To find the pressure at which MgCd2S3 (P6_3mc) attains a change in volume per atom of −5.1 %, within 0.3 %, we performed a series of SevenNet-l3i5 calculations with SevenNet. Since runs are possible only at 1.5, 3, 4.5 and 6 GPa, the answer is restricted to these values.

An initial calculation at 4.5 GPa yields −7.0 %. With the value below the target and only one run available, we probed the dependence with a calculation at 1.5 GPa, which gives −2.7 %. Drawing a straight line through the last two points suggests that the target is reached at roughly 3.2 GPa. At the nearest available setting, 3 GPa, the calculation yields −5.0 %. The result is thus within the tolerance, and the search concluded after three runs in total.

The table below lists all of the runs described above in the order in which they were performed.

```
pressure (GPa)  change in volume (%)
4.5                             −7.0
1.5                             −2.7
3                               −5.0
```